We sought the strain along [100] under uniaxial stress at which the density of states near the Fermi level of VSeO (Cmmm) reaches 0.656 states/eV per atom to within 0.009 states/eV per atom, using PBEsol calculations in VASP 6.6.1. Runs are available at -3.6, -2.4, -1.2 and 0 % and at no other settings.

We began at -2.4 %, which yielded 0.571 states/eV per atom. The value is too low, and one point alone does not indicate the direction of the trend. A second run at 0 % gave 0.467 states/eV per atom. A straight line through the last two points reaches the target at about -4.4 %. The nearest available setting is -3.6 %, which gave 0.652 states/eV per atom. The result is within the tolerance, and no further runs were needed. In total the search took three runs.